Which of 11 germanium-doped crystals has a maximum gap near the Fermi level of 2.846 eV, within 0.100 eV? We calculated the maximum gap near the Fermi level with PBE in VASP 6.6.1, one candidate at a time.

Earlier calculations give the distance to the site's neighbours of every candidate. These values are listed below.

```
candidate   crystal structure                                                               defect  mean distance to neighbours (Å)
Li2NbMn3O8               C2/m                                           Ge-doped, cell of 28 atoms                            1.968
Sc3GaN4                  R-3m                                           Ge-doped, cell of 32 atoms                            2.124
SiO2                   P3_121                                           Ge-doped, cell of 27 atoms                            1.747
ZnAl2Se4                  I-4                                           Ge-doped, cell of 35 atoms                            2.571
Y2Si3N4O3             P-42_1m                                           Ge-doped, cell of 48 atoms                            1.845
Al4Sb3P                 P-43m                                           Ge-doped, cell of 32 atoms                            2.490
BP                      I-4m2  Ge-doped, +1.5% biaxial strain in the (001) plane, cell of 32 atoms                            2.245
GaIn2P3                  P3m1                                           Ge-doped, cell of 24 atoms                            2.434
Zr2Fe2AsI                 R3m                                           Ge-doped, cell of 24 atoms                            2.780
Al2GaN3                    Cm                                           Ge-doped, cell of 24 atoms                            1.986
AlAs                 wurtzite                                           Ge-doped, cell of 36 atoms                            2.558
```

The choice of candidates followed a trend from earlier results for germanium-doped crystals. In these, the maximum gap near the Fermi level mostly falls as the distance to the site's neighbours rises.

1. For Ge-doped GaIn2P3, the first candidate, the maximum gap near the Fermi level is 0.348 eV.
2. To raise the result, we chose Ge-doped Y2Si3N4O3, whose distance to the site's neighbours is smaller (1.845 Å). This gives 2.828 eV.

This is the crystal that was sought.